A target density of states near the Fermi level sought across crystals of space group R3m that contain copper

The question considered is which of 9 crystals of space group R3m that contain copper reaches a density of states near the Fermi level of 1.25 states/eV per atom, with a tolerance of 0.03 states/eV per atom. The density of states near the Fermi level is computed candidate by candidate, with WC in FLEUR MaX-R8.1. Before the present calculations, each structure was relaxed with PBEsol. Listed below is the mean atomic mass of each candidate, which is known beforehand.

| candidate | mean atomic mass (u) |
|---|---|
| Cu3AgPd2Sn2 | 93.6 |
| NiCuRu2 | 81.1 |
| Co2NiCu | 60.0 |
| Cu2Ag3PdSn2 | 99.3 |
| Ni2Cu3AgSn2 | 81.7 |
| NiCu2Ag3Sn2 | 93.4 |
| NiCu3Pt | 88.9 |
| Mn2NiCuSb2 | 79.3 |
| Mn2NiCu | 58.0 |

The search draws on a tendency seen in earlier results for crystals of space group R3m that contain copper, where those with a higher mean atomic mass mostly have a lower density of states near the Fermi level.

For NiCu2Ag3Sn2, the first crystal calculated, the density of states near the Fermi level is 0.37 states/eV per atom.

Since the result is below target, Co2NiCu is chosen for its lower mean atomic mass of 60.0 u. It gives 0.87 states/eV per atom.

This result is too low. A crystal with a lower mean atomic mass is therefore next. This is Mn2NiCu, with a mean atomic mass of 58.0 u. It gives 1.23 states/eV per atom.

The result is close enough to 1.25 states/eV per atom, so this is the crystal that was looked for. The search took three runs.